Finding the biaxial strain in the (001) plane that gives MgGeO3 (Pnma) a chosen mean nearest-neighbour distance

This section finds the biaxial strain in the (001) plane at which MgGeO3 (Pnma) has a mean nearest-neighbour distance of 1.9254 Å, within 0.0007 Å. The runs use PBEsol in ABINIT 10.8.3. The calculations cover only the settings -0.5, 0, +0.5 and +1 %.

The first run, at +0.5 %, gives 1.9297 Å. The result so far is too high. Since stretching a crystal usually moves its atoms apart, the next setting is −0.5 %. It gives 1.9207 Å. A linear estimate from the last two runs puts the target near +0.02 %. The closest available setting is 0 %, which gives 1.9252 Å. This lies close enough to the target of 1.9254 Å. The search stops after three runs.

Every run described so far appears in the table below, in the order in which it was done.

```
strain (%)	mean nearest-neighbour distance (Å)
0.5	1.9297
-0.5	1.9207
0	1.9252
```